Calculations with LAK in VASP are made for one candidate at a time, to find which of 9 crystals of 5 elements has a band gap of 1.67 eV within 0.10 eV. Relaxation of the structures had been carried out beforehand with PBEsol.

Values of the mean atomic mass are known for all candidates and are summarised below.

```
candidate,structure,mean atomic mass (u)
KSrHfBiO6,P4_2/mmc,61.02
BaGaBH2O3,P6_3/m,33.48
NiPd6PtSi4Ge4,Cm,80.95
Sc2Al2GaInN6,Cm,34.37
Al2In6SbAsP6,Cm,70.34
SrMgHfPbO6,Pmm2,59.36
SrHfZnCd3Sb4,Pm,115.58
InSb2AsTe4Se2,Imm2,110.16
Ta4Nb4SiCN4,C222,85.11
```

It is known from earlier results for crystals of 5 elements that the band gap is mostly smaller when the mean atomic mass is higher. The search is directed accordingly.

For NiPd6PtSi4Ge4, taken first, the band gap is found to be 0.00 eV. As the value is too low, SrMgHfPbO6 is calculated next, its mean atomic mass being lower at 59.36 u. The result is 1.88 eV. A mean atomic mass of about 61.77 u is estimated for the target by a straight line through the last two points. KSrHfBiO6, with 61.02 u, comes nearest and yields 1.06 eV. The search ends without a match. The mean atomic mass of the wanted crystal is placed between 59.36 u and 61.02 u by the results so far and by the rule that guided the search. None of the candidates not yet tried lies in that range. Closest was SrMgHfPbO6, at 1.88 eV.